We wanted to find the biaxial strain in the (0001) plane at which ZrTa8AlC6 (P-6m2) had a mean nearest-neighbour distance of 2.292 Å, give or take 0.002 Å. For that we ran PBEsol in VASP 6.6.1. Only the settings -1.6, -0.8, 0, +0.8 and +1.6 % are admissible for the calculations.

The first run, at 0 %, gave 2.283 Å.
At this point the value was too low. We knew that stretching a crystal usually moves its atoms apart, so we moved to +0.8 %, which gave 2.291 Å.
So we had hit the target within the tolerance and stopped.